# A crystal with the wanted substitution energy, picked from tin-doped crystals that contain oxygen

This search goes through 9 tin-doped crystals that contain oxygen looking for a substitution energy of 2.3 eV (tolerance 0.2 eV). Each candidate is calculated on its own, using PET-OMat-S+D3(BJ) in UPET.

For a start, here is the change in volume per atom of each candidate from earlier calculations.

```
candidate,crystal structure,defect,change in volume (%)
MgAlInO4,R3m,"Sn-doped, cell of 28 atoms",4.5
MgGaInO4,R3m,"Sn-doped, cell of 28 atoms",1.1
ScZnInO4,R3m,"Sn-doped, cell of 28 atoms",0.4
LuAl2BiO6,R3,"Sn-doped, cell of 40 atoms",-0.3
BiIO,P4/nmm,"Sn-doped, cell of 24 atoms",-0.7
CaAl2O4,P2_1/m,"Sn-doped, cell of 28 atoms",5.3
AlGa2InO6,R3,"Sn-doped, cell of 40 atoms",0.1
AlGaO3,R3c,"Sn-doped, cell of 40 atoms",1.5
GaInO3,R32,"Sn-doped, cell of 40 atoms",0.0
```

For tin-doped crystals that contain oxygen, past results show change in volume per atom and substitution energy mostly rising together: a larger change in volume per atom, a higher substitution energy. That steers the search.

First candidate: Sn-doped BiIO, with a substitution energy of 0.4 eV. Below target. Next is Sn-doped MgGaInO4, with a larger change in volume per atom (1.1 %). Result: 0.8 eV. Too low, so we chose Sn-doped AlGaO3, with a larger change in volume per atom of 1.5 %. It gives 2.2 eV. This one fits 2.3 eV within the tolerance, so the search ends here after three runs.